# Finding the biaxial strain in the (001) plane at which GaP (zinc blende) reaches a set band gap

The task is to find the biaxial strain in the (001) plane at which GaP (zinc blende) has a band gap of 1.095 eV, to within 0.040 eV. I use PBE in VASP for the runs. In this workflow I am limited to the settings 0, +1.2, +2.4 and +3.6 %.

My first run is at 0 % and gives 1.584 eV. Because the first run, at the end of the range, gave a value that was too high, I could only move in one direction. I chose +2.4 % and obtained 1.204 eV. Drawing a straight line through the last two points, I expect the target at about +3.1 %. The run at +3.6 %, the nearest setting, gives 1.021 eV. Between the neighbouring settings +2.4 % and +3.6 % the result passes 1.095 eV, but it lands within the tolerance at neither. The nearest result is 1.021 eV, at +3.6 %. A straight-line estimate places the target at about +3.1 %.

The following table gives the complete sequence of runs, in the order I ran them.

| strain (%) | band gap (eV) |
|---|---|
| 0 | 1.584 |
| 2.4 | 1.204 |
| 3.6 | 1.021 |